**Identification of a crystal with a given minimum direct gap among crystals that contain molybdenum**

The target is a minimum direct gap of 1.09 eV, with a tolerance of 0.03 eV, and the candidates are 11 crystals that contain molybdenum. Their minimum direct gap is calculated individually with r2SCAN in VASP. All calculations use structures relaxed beforehand with r2SCAN+rVV10.

For all candidates the mean atomic mass is available in advance. It is listed below.

```
candidate,structure,mean atomic mass (u)
MoTe2,P6_3/mmc,117.05
Mo2Te3S,Cm,101.13
WMoTe4,Cm,131.70
WMoTeS3,P2_1/m,83.93
Mo4Te7Se,Cm,113.00
Mo3SnS8,P-6m2,55.25
WMo3S8,Pmm2,60.68
MoO3,P2_1/m,35.99
Mo4Te7Se,Pm,113.00
WMo3Te8,Pmm2,124.37
WMo3Te8,Imm2,124.37
```

Among crystals that contain molybdenum, a higher mean atomic mass has mostly gone with a smaller minimum direct gap in earlier results, and the choice is made accordingly.

The first calculation, for Mo4Te7Se (Pm), yields a minimum direct gap of 0.94 eV.

The value lies below the target. Choosing a lower mean atomic mass, the next candidate is Mo2Te3S at 101.13 u, giving 1.09 eV.

The crystal sought has thereby been found, after two runs in total.